### C (P6_3/mmc): mean nearest-neighbour distance against biaxial strain in the (0001) plane

Calculations with r2SCAN+rVV10 in VASP 6.6.1 are used to find a suitable biaxial strain in the (0001) plane for C (P6_3/mmc). The target is a mean nearest-neighbour distance of 1.4161 Å. The tolerance is 0.0010 Å. Only the settings -1, -0.5, 0, +0.5 and +1 % are available for runs.

The starting setting is −1 %. The calculated value there is 1.4046 Å. The value so far is too low. Since stretching a crystal usually moves its atoms apart, the next setting is taken from the side this points to. That setting is −0.5 %. It gives 1.4117 Å. The last two results define a straight line. This line meets the target at about −0.19 %. The next run uses the nearest setting, 0 %, and gives 1.4188 Å. The search ends without a match. The settings −0.5 % and 0 % are adjacent, and their results bracket the target of 1.4161 Å. Neither is close enough. The nearest result is 1.4188 Å, from 0 %. Interpolating linearly between them gives about −0.19 %.